A volume per atom of 13.2 Å³, within 0.2 Å³, is the target for a search among 8 crystals of space group C2/m that contain oxygen. Each candidate is calculated in turn with HSE06 in the unnamed plane-wave code. The mean atomic mass is already known for each candidate and is listed below.

```
candidate,mean atomic mass (u)
MgAs2O6,30.02
Ca2MgHg3O6,66.85
MgSb2O6,40.42
MgP2O6,20.25
Al2NiCu3O6,33.27
Ba2TaBiO6,76.06
MgBi2O6,59.81
Sc2O3,27.58
```

The choice is guided by earlier results for crystals of space group C2/m that contain oxygen, in which a higher mean atomic mass mostly came with a larger volume per atom. A value of 16.0 Å³ is calculated for the first candidate, Ca2MgHg3O6. A lower mean atomic mass is sought because the last value is too high. The candidate Al2NiCu3O6 (33.27 u) is taken and gives 10.3 Å³. A higher mean atomic mass is sought because the last value is too low. The candidate MgBi2O6 (59.81 u) is taken and gives 13.6 Å³. As the last value lies above the target, MgSb2O6, with a lower mean atomic mass of 40.42 u, follows. It yields 12.3 Å³. From the results so far and the rule guiding the search, a mean atomic mass between 40.42 u and 59.81 u is indicated for the wanted crystal. No untried candidate falls in this range, and the search is ended after four runs. The closest result was obtained for MgBi2O6, with 13.6 Å³.